The aim is to find, among 11 crystals of three elements, a crystal with a volume per atom of 11.34 Å³, accepted within 0.50 Å³. Each candidate is calculated separately with SevenNet-0, using SevenNet. The mean atomic mass of each candidate is already known and is listed below.

\begin{tabular}{lr}
\hline
candidate & mean atomic mass (u) \\
\hline
NbSbO4 (P4/mmm) & 46 \\
CrMoN2 (Pmm2) & 44 \\
Li3AgO3 (P4\_2/mnm) & 25 \\
HfSnO4 (Pnc2) & 60 \\
TlCuF4 (R-3m) & 57 \\
CuPd2Sn (Heusler) & 99 \\
NbV2N3 (P-6) & 39 \\
ZrTiSi4 (Pmmn) & 42 \\
Cd2Pb3Se5 (C2/m) & 124 \\
ScTi3N4 (Pm-3m) & 31 \\
Ga3InP4 (Amm2) & 56 \\
\hline
\end{tabular}

Previous results for crystals of three elements point to a common trend, in which candidates with a higher mean atomic mass mostly have a larger volume per atom. This trend is used to pick the next candidate.

1. The first candidate is ScTi3N4, with a calculated volume per atom of 10.01 Å³.
2. The last result falls short of the target, so NbV2N3 is calculated next, with a higher mean atomic mass of 39 u. It gives 10.42 Å³.
3. The last two results, joined by a straight line, meet the target at a mean atomic mass of about 57 u. Of the remaining crystals, TlCuF4 (57 u) is closest. It gives 13.60 Å³.
4. By a straight line through the two latest results, the target lies near a mean atomic mass of 44 u. So next is CrMoN2, at 44 u: 9.44 Å³.
5. From the last two points, a straight line predicts a mean atomic mass of roughly 50 u. The nearest remaining crystal is NbSbO4, with 46 u. It yields 11.65 Å³.

The search is complete after five runs, because this crystal matches the target within the tolerance.